### Pressure as a control on the lattice parameter b of Zr2Hf3Ti2Si5 (C2)

Our target is a lattice parameter b of 8.4244 Å for Zr2Hf3Ti2Si5 (C2), within 0.0080 Å. We vary the pressure and calculate each setting with PET-MAD-S 1.6 in UPET 0.3.1. We treat the settings as a discrete list: 0, 1.5, 3, 4.5 and 6 GPa. A run at any value outside this list is not possible.

The first run, at 0 GPa, gives 8.4643 Å. The last value is too high, and pressure usually shortens the lattice parameters. So we step to 3 GPa, where the calculation returns 8.3797 Å.

We fit a straight line to the last two runs and read off about 1.4 GPa. The run at 1.5 GPa, nearest to that, gives 8.4203 Å. With this value inside the tolerance, the search is complete after three runs.